## Selection of a crystal with a target substitution energy from tin-doped crystals

To find which of 9 tin-doped crystals has a substitution energy of 1.877 eV within 0.060 eV, calculations with PET-OMAD-S in UPET 0.3.1 were carried out candidate by candidate. The candidates are listed below together with their change in volume per atom, as determined in earlier calculations.

| candidate | crystal structure | defect | change in volume (%) |
|---|---|---|---|
| Ga2Mo2C | P6_3/mmc | Sn-doped, cell of 40 atoms | 1.06 |
| AlNi | CsCl type | Sn-doped, cell of 32 atoms | 1.90 |
| Al4Ga4Sb5As3 | Cm | Sn-doped, cell of 32 atoms | 1.50 |
| InP | Imm2 | Sn-doped, −1.2% biaxial strain in the (110) plane, cell of 32 atoms | 1.23 |
| TiS | NiAs type | Sn-doped, cell of 36 atoms | 3.32 |
| CoNi3Si8 | Pmmm | Sn-doped, cell of 24 atoms | 3.39 |
| La3Al11 | Immm | Sn-doped, cell of 28 atoms | 1.35 |
| Ti2GaN | P6_3/mmc | Sn-doped, cell of 32 atoms | 1.23 |
| TiAlCu2 | Heusler | Sn-doped, cell of 32 atoms | 1.46 |

Earlier results for tin-doped crystals show that those with a larger change in volume per atom mostly have a higher substitution energy. This relation was used to guide the choice of candidates. A value of 0.231 eV was obtained for the first candidate, Sn-doped Ga2Mo2C. As the value fell short of the target, Sn-doped AlNi, whose change in volume per atom is larger at 1.90 %, was calculated next and gave 1.379 eV. A crystal with a larger change in volume per atom was needed after this low value, and Sn-doped TiS, at 3.32 %, was calculated, giving 4.548 eV. The search for a crystal with a target of 1.877 eV ended without success. It was inferred from the results and from the guiding rule that the change in volume per atom of such a crystal should lie between 1.90 % and 3.32 %. No untried candidate was available in this range, and the closest result recorded was Sn-doped AlNi's, at 1.379 eV.